For LiZnFe2As2 (P4mm), the strain along [001] under uniaxial stress is adjusted until the mean nearest-neighbour distance comes to 2.3914 Å, within 0.0020 Å. The mean nearest-neighbour distance is calculated with PBEsol in GPAW 26.7.0. Runs are available only at -1, 0, +1 and +2 %.

Run one is at 0 % and gives 2.3961 Å. So far the result is too high. Because stretching a crystal usually moves its atoms apart, the search moved to -1 %. That run gave 2.3875 Å. No setting meets the target of 2.3914 Å. The two neighbouring settings -1 % and 0 % give results on either side of it. Both miss the tolerance. The best available setting is -1 %, which gives 2.3875 Å. Linear interpolation puts the target near -0.5 %.